A search was made among 14 crystals of space group Pc for a transverse speed of sound of 2.5 km/s, within 0.1 km/s, with each candidate calculated in turn using PET-MAD-S 1.6 in UPET 0.3.1. For each candidate, the volume per atom obtained in earlier calculations is listed in the table that follows.

| candidate | volume per atom (Å³) |
|---|---|
| TaNbAs2 | 17.5 |
| ZrWSe4 | 22.3 |
| HfWSe4 | 22.1 |
| AlGaAsN | 17.4 |
| ZrWS4 | 19.1 |
| ZrWTe4 | 27.9 |
| TaNbP2 | 15.9 |
| HfNbO4 | 11.2 |
| TaNbW2Si6Ge2 | 14.3 |
| Mg2SiGeN4 | 11.2 |
| TaNbN2 | 10.8 |
| CdPdP4 | 18.3 |
| Cu3AsSe4 | 21.4 |
| TaNbAsP | 16.7 |

Earlier work on crystals of space group Pc had shown a general tendency for a larger volume per atom to accompany a lower transverse speed of sound, and the search followed this tendency. For HfNbO4, the first candidate, the calculated transverse speed of sound was 3.4 km/s. Being too high, the result led to the choice of TaNbP2, a crystal with a larger volume per atom of 15.9 Å³, which yielded 3.4 km/s. The value lay above the target, so the search moved to a larger volume per atom. For ZrWS4, with 19.1 Å³, the calculation gave 2.5 km/s. This result identified the crystal that had been sought, after three runs.